# Search over share of Se replaced by S for a set volume per atom of Sc2Ge2Se5 (P-3m1)

The question is which share of Se replaced by S brings the volume per atom of Sc2Ge2Se5 (P-3m1) to 21.446 Å³, within 0.100 Å³. Calculations with rVV10 in the unnamed plane-wave code answer it. The set of possible settings is limited to 0, 40, 60, 80 and 100 %.

Run one is at 40 %. It gives 23.048 Å³. That is too high. The direction is not yet clear, so a second run follows at 0 %. It gives 24.378 Å³.

A straight line through the last two results points to roughly 88 %. The next run uses 80 %, the nearest setting. It yields 21.901 Å³. Fitting a straight line to the last two points puts the target at about 95 %. The run at 100 %, the nearest option, gives 21.400 Å³. The value falls inside the tolerance. The search took four runs in all.